Finding the pressure at which Co3Ru2Si10 (R-3m) reaches a target density

I looked for the pressure that brings the density of Co3Ru2Si10 (R-3m) to 5.654 g/cm³, within 0.010 g/cm³, using PBEsol in VASP and trying one setting after another. I should add that I can only run the calculations at 0, 2.5, 5, 7.5 and 10 GPa and at nothing in between.

At 2.5 GPa, the first calculation came out at 5.526 g/cm³. Since the value was too low and pressure raises the density, the sensible next step was 7.5 GPa. It gave 5.658 g/cm³. Since this lies within the tolerance, the search was complete after two runs. Exactly 5.654 g/cm³ would lie at about 7.35 GPa, going by an interpolation between the runs.